For Y2C3N6 (C2/m), we search for the biaxial strain in the (001) plane that gives an electronic permittivity of 4.104 within 0.010. The runs use r2SCAN in the unnamed plane-wave code. Calculations are available only at -2.4, -1.2, 0, +1.2 and +2.4 %.

Run one uses 0 % and gives 4.208.

The value lies above the target. A second run, at -2.4 %, gives 4.324 and shows the direction.

The last two runs suggest, by a straight line, about +2.2 %. The closest setting we can use is +2.4 %. It yields 4.110.

The result lies within the tolerance. The search ends after three runs.